The share of Y replaced by Pb that gives YS (rock salt) a chosen linear thermal expansion coefficient at 300 K

At which share of Y replaced by Pb does the linear thermal expansion coefficient at 300 K of YS (rock salt) come to 11.25 ×10⁻⁶/K, within 0.40 ×10⁻⁶/K? Calculations with PBEsol in VASP 6.6.1 answer this. Runs are possible at 0, 25, 50, 75 and 100 % only.

The search begins at 50 %, which yields 16.04 ×10⁻⁶/K. Too high so far. Since one run cannot show the direction, the search tries 25 % next, which gives 14.09 ×10⁻⁶/K. The direction is right, the step too small. The next run, at 0 %, gives 11.17 ×10⁻⁶/K. With this result inside the tolerance, the search concludes after three runs. An interpolation between the runs puts the exact value of 11.25 ×10⁻⁶/K near 0.7 %.

The following table gives all runs in the order in which they were made.

| share replaced (%) | linear thermal expansion at 300 K (×10⁻⁶/K) |
|---|---|
| 50 | 16.04 |
| 25 | 14.09 |
| 0 | 11.17 |